Screening crystals of two elements by density

Here we go through 10 crystals of two elements, calculating the density of one at a time with MACE-MPA-0 in MACE 0.3.16, until one reaches 7.39 g/cm³ within 0.20 g/cm³. We already know the mean atomic mass of all candidates. It is listed here.

| candidate | structure | mean atomic mass (u) |
|---|---|---|
| AlAg | P3m1 | 67.4 |
| Si2Sn | I-4m2 | 58.3 |
| MoP | rock salt | 63.5 |
| Mn3Sn | P6_3/mmc | 70.9 |
| Pd5Sn | R32 | 108.5 |
| Zn13Fe | C2/m | 64.7 |
| Mo3B | Cmcm | 74.7 |
| Ga2O3 | P3_121 | 37.5 |
| NbGe2 | Pnma | 79.4 |
| Ti7Nb | Im-3m | 53.5 |

Earlier results for crystals of two elements show that those with a higher mean atomic mass mostly have a higher density. This guides the choice of candidates.

The first candidate is Pd5Sn, and its density comes out as 11.11 g/cm³.

Since the value is too high, we move to NbGe2, which has a lower mean atomic mass (79.4 u). The result is 7.66 g/cm³.

A straight line through the last two results puts the target at a mean atomic mass of about 77.1 u. Of the crystals left, Mo3B comes nearest, at 74.7 u, and gives 9.45 g/cm³.

With Mo3B, we moved away from the target, which the rule of thumb did not predict. The mean atomic mass alone does not decide the outcome. The search continues. Since the value is too high, we move to Ti7Nb, which has a lower mean atomic mass (53.5 u). The result is 5.19 g/cm³.

A straight line through the last two points reaches the target at a mean atomic mass near 64.4 u. The best match left is Zn13Fe, with a mean atomic mass of 64.7 u, which gives 7.40 g/cm³.

So this is the crystal that matches the target of 7.39 g/cm³, and the search ends.